Pt2Se3S (single layer): finding the share of Pt replaced by Sn that gives the wanted mean nearest-neighbour distance

The task: find the share of Pt replaced by Sn at which Pt2Se3S (single layer) has a mean nearest-neighbour distance of 2.685 Å, within 0.010 Å. We use PET-OMat-S in UPET for each run. Only a fixed set of settings can be run: 0, 25, 50, 75 and 100 %.

First run: at 75 %, we get 2.563 Å. Too low. We do not yet know which way the setting should move. A second run at 50 % gives 2.515 Å. Wrong direction. We go to the other side, to 100 %, and get 2.679 Å. The search ends here, after three runs, since this result meets the target within the tolerance.